Which of 14 crystals that contain nitrogen has a shear modulus of 178.18 GPa, within 5.00 GPa, is determined by calculating the shear modulus for one candidate at a time with PET-OMAD-S in UPET.

The table below lists the volume per atom of each candidate, taken from earlier calculations.

| candidate | structure | volume per atom (Å³) |
|---|---|---|
| Ca3TlN | Pm-3m | 23.2 |
| InNi3N | Pm-3m | 11.2 |
| HfTi3CN | Amm2 | 13.2 |
| Hf3CN2 | C2/m | 11.7 |
| Al2GaN3 | I-4m2 | 10.8 |
| Zr2Ti2C3N | R-3m | 11.1 |
| TiNb2Mo3N6 | P3m1 | 10.0 |
| Al5BPN5 | P3m1 | 10.8 |
| Zr3CN2 | P-3m1 | 12.1 |
| Hf3TiC2N2 | P4mm | 11.4 |
| YSc3InN5 | Cm | 12.1 |
| LuScIn2N4 | P2/m | 12.3 |
| TiMo3N4 | C2/m | 9.7 |
| ScTiN2 | P4/mmm | 10.1 |

Earlier results for crystals that contain nitrogen show that those with a larger volume per atom mostly have a lower shear modulus. For crystals that contain nitrogen, this is used to guide the choice.

A value of 144.36 GPa is calculated for the first candidate, Zr3CN2. With the result too low, TiMo3N4 is calculated next, as its volume per atom of 9.7 Å³ is smaller. The value obtained is 200.45 GPa. A larger volume per atom is sought because the last value is too high. The candidate InNi3N (11.2 Å³) is taken and gives 68.69 GPa. A linear estimate from the last two results places the target at a volume per atom near 10.0 Å³. The closest remaining candidate is TiNb2Mo3N6, at 10.0 Å³, which yields 192.20 GPa. The last two results, joined by a straight line, point to a volume per atom of about 10.1 Å³. The candidate ScTiN2, with 10.1 Å³, lies closest and gives 175.93 GPa. This result is close enough to 178.18 GPa, and the crystal is taken as the one sought. In total, five runs were made.